## Determination of the strain along [001] under uniaxial stress that gives Na2Te (antifluorite) the required mean nearest-neighbour distance

The strain along [001] under uniaxial stress is varied until the mean nearest-neighbour distance of Na2Te (antifluorite) equals 3.1742 Å to within 0.0008 Å. Each run is a calculation with PET-OMat-S in UPET 0.3.1. Runs can be carried out at -3, -2, -1 and 0 % only.

The search begins at 0 %, where the result is 3.1763 Å. At this stage the result is too high. It is known that stretching a crystal usually moves its atoms apart. The search therefore moves to -2 %, where the calculated value is 3.1677 Å.

With the target bracketed by -2 % and 0 %, the setting -1 % between them is chosen next. The result is 3.1722 Å. The workflow reports no setting within the tolerance. The target of 3.1742 Å falls between the results for the adjacent settings -1 % and 0 %. The smaller deviation occurs at -1 %, which gives 3.1722 Å, and a straight-line interpolation between the two results reaches the target at about -0.5 %.

The runs described above are listed below in the order in which they were performed.

```
strain (%)  mean nearest-neighbour distance (Å)
0                                        3.1763
-2                                       3.1677
-1                                       3.1722
```